# Matching a required effective electron mass within crystals that contain copper

Which of 13 crystals that contain copper has an effective electron mass of 0.26 mₑ, within 0.01 mₑ? The effective electron mass is calculated with HSE06 in the unnamed plane-wave code, one candidate at a time. Earlier calculations provide the band gap listed below for each candidate.

| candidate | band gap (eV) |
|---|---|
| InCuSeS (Pm) | 0.9 |
| YCuSeO (P4/nmm) | 2.4 |
| AlInCu2SeS3 (P1) | 1.9 |
| AlGa2Cu3O6 (C2/m) | 2.8 |
| ScZnCuSe3 (Cm) | 2.2 |
| InCuSeS (Cc) | 1.1 |
| Al2CuAgTe4 (I-42m) | 1.5 |
| Ga3CuAs2Se2 (P-4m2) | 0.9 |
| GaCuTe2 (I-42d) | 1.3 |
| CuBiO2 (R-3m) | 1.7 |
| Y4Cu4Se3SO4 (I4mm) | 2.5 |
| Ga2CuPS2 (I-4m2) | 1.6 |
| AlTlCu2SeS3 (P1) | 1.2 |

For crystals that contain copper, earlier results link a larger band gap to a larger effective electron mass in most cases. The choice follows this rule. First candidate: AlTlCu2SeS3. Its effective electron mass comes out as 0.17 mₑ. The result lies below the target, so Ga2CuPS2 is tried next, as its band gap is larger (1.6 eV). It gives 0.20 mₑ. Following a linear estimate, the target should lie at a band gap of about 2.4 eV. No remaining crystal is closer to this than YCuSeO, at 2.4 eV. Its result is 0.26 mₑ. This is within the tolerance, and the search stops at this crystal after three runs.